Which of 10 crystals of two elements reaches a degree of spin polarisation near the Fermi level of 99 %, to within 2 %? Candidates are calculated in turn with PBE in SIESTA.

Values of the volume per atom, known from earlier calculations, are given for each candidate in the table below.

```
candidate,structure,volume per atom (Å³)
MnPd3,I4/mmm,15.1
VO2,P4_2/mnm,10.0
Ni2Pd,P-3m1,12.6
TaCo,CsCl type,14.6
Ni5Pt,P2/m,11.9
FeCo3,Cu3Au type,11.1
Ni2Au,I4/mmm,13.2
Ni2Pt,CdI2 type,12.8
CoCu3,Cu3Au type,11.7
Fe2Pt,CdI2 type,13.6
```

For crystals of two elements, earlier results link a larger volume per atom with a lower degree of spin polarisation near the Fermi level in most cases, which indicates where to look next.

For Fe2Pt, the first candidate, the result is 68 %. Since the result falls short of the target, the next choice is Ni5Pt, whose volume per atom of 11.9 Å³ is smaller. It yields 76 %. The next candidate, FeCo3, has a smaller volume per atom of 11.1 Å³, chosen because the last result was too low. Its result is 68 %. The step to FeCo3 led away from the target, against the rule of thumb, so the volume per atom cannot be the whole story. The search carries on. With the result below the target, the search moves to a smaller volume per atom and takes VO2 (10.0 Å³), which gives 99 %. VO2 meets the target with 99 %, after four runs.